## Choosing the strain along [100] under uniaxial stress for a wanted minimum direct gap of Ti2SnPb3O9 (P4mm)

Which strain along [100] under uniaxial stress brings the minimum direct gap of Ti2SnPb3O9 (P4mm) to 2.00 eV, within 0.01 eV? LDA calculations in CP2K give the answer. The only available settings are 0, +0.5, +1 and +1.5 %.

At 0 %, the first run gives 2.21 eV. Because the first run already sits at the end of the available range and its result is too high, the search continues on the one remaining side with +1 %, which yields 2.06 eV. Drawing a straight line through the last two results puts the target near +1.40 %. The closest available setting is +1.5 %, which gives 2.01 eV. The target, 2.00 eV, is reached within tolerance, so the search ends here after three runs.